For 10 crystals that contain lanthanum, r2SCAN calculations in VASP 6.6.1 determine the volume per atom one crystal at a time until one matches 11.285 Å³ within 0.600 Å³. The mean atomic mass is available in advance for every candidate and appears in the table below.

<table>
<tr><th>candidate</th><th>structure</th><th>mean atomic mass (u)</th></tr>
<tr><td>La2TiRuO6</td><td>P4/mmm</td><td>52.28</td></tr>
<tr><td>La2TeSO2</td><td>Aem2</td><td>78.25</td></tr>
<tr><td>KLaMgH6</td><td>P3m1</td><td>23.15</td></tr>
<tr><td>BaLaAlO4</td><td>I4mm</td><td>52.46</td></tr>
<tr><td>LaCu</td><td>Pnma</td><td>101.23</td></tr>
<tr><td>LaCuO3</td><td>cubic perovskite</td><td>50.09</td></tr>
<tr><td>La3ZnAg2</td><td>P-3m1</td><td>116.31</td></tr>
<tr><td>LaCdPO</td><td>R-3m</td><td>74.57</td></tr>
<tr><td>La2Cu2SnPb</td><td>P-6m2</td><td>121.80</td></tr>
<tr><td>LaLuCO</td><td>R3m</td><td>85.47</td></tr>
</table>

For crystals that contain lanthanum, earlier results link a higher mean atomic mass to a larger volume per atom in most cases, and the choice of the next candidate follows this trend. For BaLaAlO4, the first candidate, the calculation yields 13.560 Å³. The result exceeds the target. We pick LaCuO3, with a lower mean atomic mass of 50.09 u, and obtain 11.348 Å³. This crystal meets the target, and the search ends.